Finding the strain along [001] under uniaxial stress that gives HfTiNb2N4 (P2/m) a specified uniaxial stress

The task is to find the strain along [001] under uniaxial stress at which the uniaxial stress of HfTiNb2N4 (P2/m) reaches −3.812 GPa, within 0.400 GPa. This is answered by calculations with PBEsol in VASP 6.6.1. Runs are possible at -1, -0.5, +0.5 and +1 %, and at no intermediate or other setting.

Starting at −0.5 %, the calculation gives −1.868 GPa.
The current value is too high. It is known that more stretching needs more tensile stress, so the search continues with −1 %, which yields −3.791 GPa.
This result is acceptable within the tolerance, which ends the search.